Let's find which of 12 crystals of space group P2 reaches a band gap of 2.6 eV, within 0.2 eV. The band gap of each candidate comes from r2SCAN in GPAW 26.7.0, one at a time. From earlier calculations, we already know the formation energy of each candidate:

| candidate | formation energy (eV/atom) |
|---|---|
| AgAu2PdSn16 | 0.0165 |
| YScTa2O8 | -3.5039 |
| Zr3WSi5Ge3 | -0.3810 |
| Cd6TeSe3S2 | -0.6361 |
| ZrTaVSi6 | -0.4307 |
| Pb6TeSe3S2 | -0.6263 |
| Hf2N2O | -2.3679 |
| ZrHfSiGeO8 | -3.0678 |
| TiTaWSi6 | -0.4215 |
| ScTa2InO8 | -3.0496 |
| Hf3SnO8 | -3.2869 |
| ZrTiV4Si12 | -0.4351 |

We can lean on what is known for crystals of space group P2. There, those with a higher formation energy have mostly shown a smaller band gap, and this guides the choice.

1. First we calculate ZrTiV4Si12. The result is 0.0 eV.
2. The value is below the target, so we move to Hf2N2O, with its lower formation energy of -2.3679 eV/atom. It gives 2.5 eV.

That is within the tolerance, so this crystal is the one we were looking for, found after two runs.